Among 9 films with (010) faces, the task is to find one with a maximum atomic spin moment of 2.8 μB, within 0.1 μB. The maximum atomic spin moment is calculated with LDA in VASP 6.6.1, one candidate at a time.

The following table gives the density of states near the Fermi level of the candidates, based on earlier calculations.

| candidate | crystal structure | film | DOS within 0.2 eV of the Fermi level (states/eV per atom) |
|---|---|---|---|
| FeNiB2(010) | Amm2 | 5.6 Å | 0.6 |
| Li2CuO2(010) | Immm | 5.4 Å | 0.2 |
| Li3AlCoNiO6(010) | – | 8 Å, Ni at the surface | 0.3 |
| FeCoNi(010) | Imm2 | 8.7 Å | 1.4 |
| Mn3SeS2(010) | Immm | 7.3 Å | 0.9 |
| TiVO4(010) | Cmmm | 9.7 Å | 0.4 |
| FeCo2Pt(010) | C2/m | 7.7 Å | 1.3 |
| MnNiP(010) | Pnma | 5.2 Å | 0.9 |
| Li3AlFeCoO6(010) | – | 8 Å, Fe at the surface | 0.4 |

For films with (010) faces, earlier results indicate that the maximum atomic spin moment is mostly larger where the density of states near the Fermi level is higher. The choice of candidates follows this trend. A first calculation for FeNiB2(010) gives a maximum atomic spin moment of 1.4 μB. The result is below the target. We therefore move to a crystal with a higher density of states near the Fermi level, namely FeCo2Pt(010) (1.3 states/eV per atom), which gives 2.8 μB. With this result, the search for a crystal near 2.8 μB is complete.